The question considered here is which pressure brings the volume per atom of MoN (NiAs type) to 9.77 Å³, to within 0.01 Å³. It is answered by calculations in UPET 0.3.1 with PET-OMat-S. Runs were possible at 0, 2.5, 5, 7.5 and 10 GPa only, and the discussion below is confined to these settings.

Beginning at 0 GPa, the first run returns 10.04 Å³. At 5 GPa, the calculation gives 9.90 Å³. This setting was selected because the preceding value was too high and because pressure lowers the volume per atom. A straight line through the last two results reaches the target at about 9.6 GPa. The nearest available setting is 10 GPa, which gives 9.77 Å³. The deviation from the target is within the tolerance. The search is accordingly complete after three runs.